**Finding, among crystals of space group R3, a crystal that meets a required longitudinal speed of sound**

The question here is which of 13 crystals of space group R3 has a longitudinal speed of sound of 4.147 km/s, within 0.200 km/s. The longitudinal speed of sound is calculated with PET-MAD-S 1.6 in UPET 0.3.1, for one candidate at a time. Earlier calculations provide the mean nearest-neighbour distance for every candidate, as collected below.

```
candidate	mean nearest-neighbour distance (Å)
HfCd2GeO6	1.99
Ta3W4	2.75
AlGa2InS6	2.40
Si3Pb3N8	1.83
Pd4Sb4Te3Se	2.70
Mg3Zn3Se2S4	2.39
Sr2Al3Ge3PbH3	2.11
Zr6CN3	2.27
Pd4Bi4Te3Se	2.75
AlGaIn2S6	2.42
Ag3SI	2.64
K3SI	3.16
Si3Ge3N8	1.76
```

Earlier results for crystals of space group R3 show that those with a larger mean nearest-neighbour distance mostly have a lower longitudinal speed of sound. This guides the choice among the candidates.

For the first candidate, Si3Pb3N8, the longitudinal speed of sound is found to be 5.255 km/s. The value is above the target, and the next candidate is therefore Sr2Al3Ge3PbH3, whose mean nearest-neighbour distance of 2.11 Å is larger. Its result is 4.245 km/s. This is the crystal that was sought, and the search ends here.